### Screening crystals of three elements for a target minimum direct gap

This search looks for a crystal with a minimum direct gap of 2.895 eV, within 0.200 eV, among 12 crystals of three elements. The minimum direct gap is calculated with N12 in VASP, one candidate at a time.

Earlier calculations provide the starting data. The table lists the formation energy for each candidate.

```
candidate,formation energy (eV/atom)
MgSiO3 (R3c),-2.665
MgHfO3 (R3c),-3.172
BaTiO3 (cubic perovskite),-3.055
Ba2SO (Pmma),-2.072
MgHgS2 (R-3m),-0.624
MgHgTe2 (I-42d),-0.389
MgGeAs2 (I-42d),-0.170
ScAuO2 (P6_3/mmc),-2.158
Al3As2P (Imm2),-0.387
Al3SbAs2 (Imm2),-0.205
BaPdO3 (P6_3/mmc),-1.386
LuAuO2 (P6_3/mmc),-2.168
```

Earlier results cover crystals of three elements. They show that a higher formation energy mostly comes with a smaller minimum direct gap. The workflow uses this to pick candidates.

Candidate one is MgHgS2. It yields 2.121 eV. The value falls short of the target. A crystal with a lower formation energy is chosen next: BaPdO3, at -1.386 eV/atom. It gives 1.760 eV. BaPdO3 breaks the expected tendency. Its result is further from the target than before. The formation energy is therefore not the only factor. Since the value is too low, the next crystal needs a lower formation energy. ScAuO2 has a formation energy of -2.158 eV/atom. Its calculated value is 2.114 eV. This result is too low. The next candidate therefore has a lower formation energy. It is MgSiO3, with a formation energy of -2.665 eV/atom. Its result is 6.102 eV. Fitting a straight line to the last two results gives a formation energy of about -2.257 eV/atom. Of the candidates left, LuAuO2 is closest, with -2.168 eV/atom. It yields 2.805 eV. This is the crystal the search was looking for. It was found after five runs.